This section searches 13 crystals of space group Imm2 for a maximum zone-centre phonon frequency without LO shift of 349.72 cm⁻¹ within 20.00 cm⁻¹, calculating one candidate at a time with PET-OMAD-S in UPET. The volume per atom of each candidate is known from earlier calculations and is listed in the following table.

| candidate | volume per atom (Å³) |
|---|---|
| MgCd4Se4S | 27.0 |
| Ga3In2As3N2 | 19.4 |
| ZrHfNbN3 | 11.2 |
| GeSb2Te2S2 | 27.3 |
| Al3GaInAs5 | 23.9 |
| VWN2 | 9.3 |
| Cd4HgTe3Se2 | 31.8 |
| YScGaN3 | 11.7 |
| AlGa2SbAs2 | 24.7 |
| GeBi2Te2Se2 | 30.0 |
| Ti2VMoN2 | 11.6 |
| MgCd2S3 | 24.0 |
| AlIn2Sb2N | 24.6 |

The selection relies on a trend found earlier for crystals of space group Imm2: a larger volume per atom mostly accompanies a lower maximum zone-centre phonon frequency without LO shift. Starting with YScGaN3, one obtains 579.46 cm⁻¹. Being above the target, the result points to a crystal with a larger volume per atom. For Ga3In2As3N2, with 19.4 Å³, the calculation gives 482.94 cm⁻¹. The last two results, connected by a straight line, point to a volume per atom of about 30.0 Å³. The next candidate is therefore GeBi2Te2Se2, whose volume per atom of 30.0 Å³ is closest. Its result is 175.76 cm⁻¹. A straight line through the last two results places the target at a volume per atom of about 24.0 Å³. Of the remaining candidates, MgCd2S3 comes nearest (24.0 Å³), and it gives 336.87 cm⁻¹. Since this crystal matches the target of 349.72 cm⁻¹, the search concludes with it.